Setting pressure so that SiGeO4 (Cmmm) has the wanted lattice parameter b

Search over pressure for SiGeO4 (Cmmm): the lattice parameter b should come to 6.1955 Å within 0.0040 Å. Calculations: PBE, CP2K 2026.2. Runs are limited to 0, 2, 4, 6 and 8 GPa.

First run at 0 GPa: 6.2172 Å.

The last result is too high, and pressure usually shortens the lattice parameters. The next run therefore uses 2 GPa and gives 6.1928 Å. This is within the tolerance, so the search ends.